### Picking one of the crystals of space group Fm-3m by its band gap

Out of 10 crystals of space group Fm-3m, we wanted the one whose band gap is 5.0 eV, give or take 0.2 eV. Each candidate was calculated in turn with HSE06, using VASP. For the crystal structures, a relaxation with another method, PBE, was done first. What we did know from the start is the mean atomic mass of each crystal:

```
candidate   mean atomic mass (u)
Cs2GaAgF6                   55.7
Cs2KScH6                    35.6
Sr2TaAlO6                   47.9
Na3ScI6                     87.5
K3ScI6                      92.4
Cs2HfI6                    134.0
Cs2InAgBr6                  96.8
Cs2TlBiBr6                 115.9
Sr2HfSnO6                   56.8
Ba2LiOsO6                   56.8
```

Among crystals of space group Fm-3m, a higher mean atomic mass has mostly gone with a smaller band gap in earlier results. I used that to guide the choice. The first candidate is Cs2GaAgF6, and its band gap comes out at 4.7 eV. This is less than the target, which points toward a lower mean atomic mass. Sr2TaAlO6, with 47.9 u, gives 5.1 eV. This crystal is the answer, since its result is within the tolerance of the target.